The question is which biaxial strain in the (100) plane gives NiB (Cmcm) a density of 7.597 g/cm³, within 0.010 g/cm³. It was answered by calculations with LDA in SIESTA 5.4.2. Bear in mind that we can only look at -3.6, -2.4, -1.2 and 0 %, since those are the settings for which runs can be done here.

At 0 %, the starting point, the result is 7.519 g/cm³.

The value so far is too low. Since stretching a crystal usually lowers its density, the next setting to try is -1.2 %, which gives 7.593 g/cm³.

That meets the target within the tolerance, which ends the search after two runs.